Search over 11 crystals that contain sulfur for a band gap of 3.54 eV, within 0.10 eV. Method: PBE+U. Program: VASP. One candidate per run. The calculations use structures relaxed beforehand with PBEsol. The table lists the mean atomic mass of all candidates, known beforehand.

| candidate | structure | mean atomic mass (u) |
|---|---|---|
| ZnS | P6_3mc | 48.7 |
| ZnBe3Se2S2 | R3m | 39.3 |
| ZrHfS4 | P2_1/m | 66.3 |
| HgPbSeS | P3m1 | 129.7 |
| MnZnCdS3 | Imm2 | 54.8 |
| MgPbSeS | P3m1 | 85.6 |
| Zn5Hg2TeS6 | R3m | 74.9 |
| Cd5Hg2TeS6 | R3m | 91.7 |
| MgS | P6_3mc | 28.2 |
| Zr2HfTiS8 | Pmm2 | 55.4 |
| LaCuS2 | P2_1/c | 66.6 |

For crystals that contain sulfur, earlier results indicate that the band gap is mostly smaller where the mean atomic mass is higher. The search uses this to decide which candidate to try.

The first candidate is ZrHfS4. Its band gap is 0.94 eV. This is too low. The next candidate is ZnBe3Se2S2, whose mean atomic mass is lower, at 39.3 u. It gives 1.84 eV. That is too low. So the next candidate has a lower mean atomic mass: MgS, with 28.2 u. It gives 3.49 eV. This is the one that was looked for, with the target of 3.54 eV met.